## A target minimum direct gap among crystals that contain tin

Goal: a minimum direct gap of 0.762 eV, within 0.100 eV, among 10 crystals that contain tin. Method: SCAN in VASP 6.6.1, applied to one candidate after another. Before these calculations, all structures had been relaxed with PBEsol. The table gives the known mean atomic mass of each candidate:

| candidate | mean atomic mass (u) |
|---|---|
| Li8SnO6 (R-3) | 18.0 |
| SnAsO3 (Fm-3m) | 48.3 |
| InCuSn2P4 (I-4) | 67.5 |
| Si3Ge4Sn (P-4m2) | 61.7 |
| KSn2BiO6 (P4/mmm) | 58.1 |
| SiGeSn2O6 (R3) | 43.4 |
| Sn3N4 (Fd-3m) | 58.9 |
| Si4Sn (R3m) | 46.2 |
| SiGeSn2O8 (Imm2) | 38.8 |
| HfSn3O8 (Cmmm) | 55.2 |

Among crystals that contain tin, a higher mean atomic mass mostly goes with a smaller minimum direct gap. Earlier results show this. It guides which candidate to try next.

Starting with InCuSn2P4, we obtain 0.473 eV.

We are below the target. We pick a crystal with a lower mean atomic mass. That is Si3Ge4Sn, with 61.7 u, and it gives 0.489 eV.

The result is too low. Sn3N4 has a lower mean atomic mass, namely 58.9 u. It comes out at 0.816 eV.

The target was 0.762 eV. This crystal meets it, so the search stops here.